### Tuning the band gap of SiGe (Pnma) by thickness of a hydrogen-capped film with (100) faces

At what thickness of a hydrogen-capped film with (100) faces does the band gap of SiGe (Pnma) reach 0.470 eV, within 0.010 eV? To be settled by PBE calculations in SIESTA 5.4.2. Only 9.8, 13.1, 16.3 and 19.6 Å can be run, and nothing else is available.

At 9.8 Å the result is 0.681 eV. An end setting was used first and its value is too high. Only one side is left to search, and 13.1 Å comes next, with 0.545 eV.

The change was in the right direction but too small. Continued to 19.6 Å, which gives 0.437 eV. With the target between the values at 13.1 Å and 19.6 Å, the next run is at 16.3 Å. That gives 0.475 eV. That meets the target of 0.470 eV within tolerance. No further runs needed.